### Cu3Pd (Cu3Au type): finding the biaxial strain in the (001) plane for a given product of resistivity and mean free path

For Cu3Pd (Cu3Au type), which biaxial strain in the (001) plane gives a product of resistivity and mean free path of 8.120 ×10⁻¹⁶ Ω m², within 0.020 ×10⁻¹⁶ Ω m²? Each run is a PBEsol calculation in VASP 6.6.1. Runs can be made only at -0.8, 0, +0.8 and +1.6 %. Settings in between cannot be run.

At 0 %, the first run gives 8.077 ×10⁻¹⁶ Ω m². The result is below the target. To find the direction, a second run is made at +0.8 %. Result: 8.127 ×10⁻¹⁶ Ω m². The tolerance is met. The search stops here.